# AlAs (zinc blende): the share of As replaced by P that gives the wanted heat capacity at 300 K

Calculations with PET-OMAD-S in UPET are used to find the share of As replaced by P at which AlAs (zinc blende) has a heat capacity at 300 K of 21.10 J/(K·mol of atoms), to within 0.07 J/(K·mol of atoms). Calculations are available for 0, 25, 50, 75 and 100 % only.

Starting at 50 %, a value of 21.51 J/(K·mol of atoms) is obtained. The value is too high. Since one run does not show which way to go, a second run is made at 75 %, giving 21.12 J/(K·mol of atoms). This is within the tolerance, and the search is ended.